Using PET-OMat-S in UPET, we searched for the pressure giving a lattice parameter a of 5.9704 Å for B6P (R-3m), to within 0.0030 Å. Only the settings 0, 1.5, 3 and 6 GPa were accessible to the calculations.

We started at 0 GPa, which gave 5.9994 Å.
Because pressure usually shortens the lattice parameters, and the value so far was too high, we moved to 3 GPa. It gave 5.9721 Å.
That result lay close enough to the target of 5.9704 Å, so no further runs were made.